Goal: find the pressure at which YAgO2 (P6_3/mmc) has a mean nearest-neighbour distance of 2.025 Å, give or take 0.003 Å. Method: PBEsol in VASP. The runs are limited to the following settings: 0, 4, 8, 12 and 16 GPa.

Starting point 0 GPa, result 2.090 Å. The value so far is too high. Since pressure usually brings the atoms closer together, the next run goes to 8 GPa, which gives 2.053 Å. Still short of the target in the right direction, so I continued to 12 GPa and got 2.039 Å. The last two runs, joined by a straight line, hit the target at roughly 16.0 GPa. 16 GPa is the nearest setting I can use, and it gives 2.025 Å. Good enough. The search ends here, after four runs in total.